This search looked for the biaxial strain in the (11-20) plane at which CdSnO3 (R32) had a density of 7.18 g/cm³, within 0.02 g/cm³. All runs used PBE in GPAW. The available settings were -3, -1.5, 0, +1.5 and +3 %, and no runs were made at other values.

A first run was made at -1.5 %. It gave 7.06 g/cm³. The result was too low, and it is known that stretching a crystal usually lowers its density. The search therefore moved to -3 %, which gave 7.18 g/cm³. That result was close enough to 7.18 g/cm³, so the search stopped after two runs.